For Si5GeC4 (Imm2), the aim is to find the biaxial strain in the (001) plane at which the volume per atom comes to 11.86 Å³, within 0.02 Å³, using PET-OMat-S calculations in UPET 0.3.1. Only the settings -2.25, -1.5, -0.75 and 0 % were available for the runs.

With −2.25 % as the first setting, the result is 11.72 Å³.

It is known that stretching a crystal usually gives it more volume. With the present value too low, the next run therefore uses −1.5 %, which yields 11.85 Å³. With 11.85 Å³ at −1.5 %, the target of 11.86 Å³ is met, after two runs in total.